There are 8 crystals of space group P4_2/nmc to choose from. We want an elastic constant C11 of 37 GPa, with a tolerance of 4 GPa. The unnamed code computes one candidate at a time with rVV10.

The table gives the volume per atom for each candidate. These values come from earlier calculations.

```
candidate  volume per atom (Å³)
CdI2                      40.96
MgI2                      39.79
SiS2                      21.23
ZnI2                      36.30
HgI2                      41.01
CuI2                      32.66
GeS2                      22.74
SnS2                      26.30
```

The choice rests on earlier results for crystals of space group P4_2/nmc. There, a larger volume per atom mostly comes with a lower elastic constant C11.

1. We start with GeS2. The result is 135 GPa.
2. The result lies above the target. So we move to a larger volume per atom. ZnI2, with 36.30 Å³, gives 47 GPa.
3. The last two results define a straight line. It reaches the target at a volume per atom of roughly 37.84 Å³. The nearest candidate left is MgI2, at 39.79 Å³, which gives 33 GPa.

This crystal meets the target of 37 GPa. The search stops here.